# Finding a target bulk modulus among crystals that contain titanium

The search covers 10 crystals that contain titanium and looks for a bulk modulus of 157.09 GPa ± 7.00 GPa. Each candidate gets its own SevenNet-0 calculation in SevenNet.

Earlier calculations supply the volumes per atom listed here for all candidates.

```
candidate	volume per atom (Å³)
La2ScTiO6 (P4/mmm)	12.9
Ti2CuMo9 (C2/m)	15.5
HfTi2NbPb4O12 (Amm2)	13.7
ZrHfTi2Si8 (Cm)	15.6
TiMoSi2Ge2 (F222)	15.0
K2TiTeO6 (Amm2)	12.9
Ti3Nb3Bi2 (R32)	19.1
HfTi2N3 (I4/mmm)	10.4
Ti5CN4 (Immm)	9.7
Ti2GeO6 (C2)	18.4
```

Earlier results on crystals that contain titanium guide the selection. Where the volume per atom is larger, the bulk modulus is mostly lower.

The candidate Ti3Nb3Bi2 goes first and gives 115.25 GPa.

The result stays under the target. The next candidate, Ti2GeO6, has a smaller volume per atom (18.4 Å³) and gives 17.49 GPa.

The result for Ti2GeO6 moves away from the target, against the rule of thumb, so the volume per atom does not decide everything. Since the value is too low, we choose HfTi2NbPb4O12, whose volume per atom is smaller at 13.7 Å³. Its result is 101.29 GPa.

The last two results, joined by a straight line, call for a volume per atom near 10.6 Å³. Among the candidates left, HfTi2N3 at 10.4 Å³ comes nearest and gives 288.23 GPa.

That is too high, so the next candidate has a larger volume per atom: La2ScTiO6, at 12.9 Å³. It gives 155.36 GPa.

That is within the tolerance, so this crystal is the one sought. The search stops here.